Among 13 crystals of space group C222, one with a density within 0.090 g/cm³ of 6.771 g/cm³ is sought. Calculations with PET-OMat-S in UPET are run for one candidate at a time. The mean atomic mass is already known for every candidate and is listed below.

```
candidate	mean atomic mass (u)
HfTi3Si8	45.6
Ti2TaNbSi8	49.5
HfVMo2O8	45.8
ZrHf2TaSi8	71.2
Hg5TeSe2S2	135.3
CdNiGe8	75.2
Cr2WSi6	50.7
TiCr2Ge6	65.3
Sc3Ge2SbTe4Se4	87.7
Ti2PdSi3	47.7
HfTiV2O8	38.0
Hf2TiSi6	63.7
MgZn4CdSe2S4	57.0
```

Guided by earlier results for crystals of space group C222, the search assumes that a higher mean atomic mass mostly means a higher density.

Starting with HfVMo2O8, the calculation gives 5.817 g/cm³. Too low. The search turns to TiCr2Ge6, whose mean atomic mass of 65.3 u is higher, and finds 7.326 g/cm³. Following a straight line through the previous two results, a mean atomic mass of about 58.1 u should hit the target. The candidate nearest to that is MgZn4CdSe2S4 (57.0 u), giving 4.163 g/cm³. A linear estimate from the last two results gives a mean atomic mass of about 63.8 u. With 63.7 u, Hf2TiSi6 is the closest of the remaining crystals, and it yields 6.771 g/cm³. With this result, the search has found its crystal.